The question was which of 11 crystals that contain boron had a shear modulus of 90.9 GPa, within 8.0 GPa. I calculated the shear modulus for one candidate at a time with r2SCAN in the unnamed plane-wave code.

For each candidate, the formation energy from earlier calculations is shown in the table.

```
candidate,structure,formation energy (eV/atom)
GaBP2,Pmc2_1,-0.3178
B4PN3,P-43m,-0.5937
TaB2,P6/mmm,-0.6775
AlB2SbP2,P3m1,-0.0691
AlGaBAs3,P3m1,-0.1983
HfTiB2,P4/mmm,-0.3800
B6AsN5,Cm,-0.6062
Zr2RuB,P6_3/mmc,-0.2826
B2PN,P-4m2,-0.3310
Ta2VB6,R-3m,-0.6970
VWB4,Pmma,-0.4046
```

I relied on a trend seen in earlier results for crystals that contain boron: a higher formation energy mostly came with a lower shear modulus.

My first pick was AlB2SbP2, with a result of 80.3 GPa. That was too low, so I took a crystal with a lower formation energy next: AlGaBAs3, with a formation energy of -0.1983 eV/atom. It gave 55.4 GPa. The step to AlGaBAs3 led away from the target, against expectation, so the formation energy did not tell the whole story. The search continued. Since the value was too low, I went for Zr2RuB, with a lower formation energy of -0.2826 eV/atom. It came out at 43.4 GPa. The step to Zr2RuB led away from the target, against expectation, so the formation energy did not tell the whole story. The search continued. Since the value was too low, I went for VWB4, with a lower formation energy of -0.4046 eV/atom. It came out at 190.4 GPa. Joining the last two results with a straight line gave about -0.3220 eV/atom for the formation energy needed. I picked GaBP2 (-0.3178 eV/atom), the nearest one left, and got 92.5 GPa. That was within the tolerance of the target, so this crystal was the one I was looking for.